Among 12 crystals that contain niobium, one with a density of states near the Fermi level of 0.380 states/eV per atom is sought. The tolerance is 0.020 states/eV per atom. Candidates are calculated one after the other with PBEsol in GPAW. The table below shows the volume per atom for each candidate. These values come from earlier calculations.

| candidate | volume per atom (Å³) |
|---|---|
| TaNbMo2 (P2/m) | 16.31 |
| TiNbSi2 (Pmm2) | 14.86 |
| Nb2RuWC4 (Pmm2) | 10.56 |
| ZrNb2WN4 (P3m1) | 10.55 |
| NbAlCoRu (P4mm) | 13.64 |
| TaNbV2Si4 (Pmm2) | 14.33 |
| ZrNbW (Imma) | 18.77 |
| NbWSi2Ge2 (Cmmm) | 14.65 |
| NbMoN2 (P-3m1) | 10.14 |
| NbCo2Cu (P4/mmm) | 11.97 |
| NbRuN (P3m1) | 12.50 |
| Zr2TaNbN4 (Pmm2) | 11.01 |

The candidates are crystals that contain niobium. For such crystals that contain niobium, earlier results link a larger volume per atom with a higher density of states near the Fermi level in most cases. The choice relies on this link. ZrNb2WN4 is calculated first. Its density of states near the Fermi level is 0.401 states/eV per atom. The result is above the target. So a crystal with a smaller volume per atom comes next: NbMoN2, at 10.14 Å³. It yields 0.385 states/eV per atom. The match is found. The search ends here, after two runs.